The exercise asked which of 12 crystals that contain gallium had a band gap of 5.9 eV, within 0.2 eV. The band gap was calculated with r2SCANh in the unnamed plane-wave code, one candidate at a time. The calculations started from structures that had been relaxed with PBE. Before any runs were made, the mean atomic mass of every candidate was available, and the table listed it.

```
candidate       structure  mean atomic mass (u)
GaAlN2                 Cm                 31.18
AlGaAsP                Cm                 50.65
YSc3GaN5              R3m                 36.35
Ga2AsP               P3m1                 61.34
YGaIn2O6               R3                 48.43
LuSc3Al2Ga2O12         R3                 34.76
GaInAs2               R3m                 83.60
GaAlSb2                Cm                 85.06
GaAlP2                 Cm                 39.66
GaPO4              P3_121                 27.45
AlGaIn2O6              R3                 42.23
ScGaIn2O6              R3                 44.03
```

Among crystals that contain gallium, earlier results showed that the band gap was mostly smaller where the mean atomic mass was higher. The search followed this trend.

1. Starting with AlGaAsP, we found a band gap of 2.1 eV.
2. The value lay below the target, so the search moved to a lower mean atomic mass. For GaPO4, with 27.45 u, the calculation gave 6.0 eV.

This crystal met the target within the tolerance, and the search ended after two runs.